Here we search for the biaxial strain in its plane that gives WMoO6 (single layer) an effective electron mass of 0.478 mₑ, within 0.010 mₑ. Each run is a calculation with PBEsol in VASP 6.6.1. For this question, the runs are limited to -2, -1, 0, +1 and +2 %. Other settings cannot be computed here.

The calculation at +2 % comes first and gives 0.632 mₑ. Here is what we know so far: the first run used the end of the range, and its value is too high. The remaining settings all lie on one side of it. Trying +1 % next, we get 0.549 mₑ. The linear estimate from the last two runs is about +0.1 %. The closest setting we can use is 0 %, which gives 0.471 mₑ. This falls within the tolerance, so the search is finished.